The task is to find the pressure at which PbS (Cmcm) has a band gap of 1.191 eV, within 0.010 eV. Calculations with r2SCAN+rVV10, run in VASP, provide the answer. The available runs cover 0, 2, 4, 6 and 8 GPa and nothing in between.

The first run, at 0 GPa, gives 1.337 eV. The search began at one boundary of the settings, where the value proved too high. Moving to the only side left, it tries 2 GPa and finds 1.289 eV. The last two results, joined by a straight line, suggest about 6.1 GPa. At 6 GPa, the nearest setting on offer, the value is 1.187 eV. This lies close enough to the target to end the search.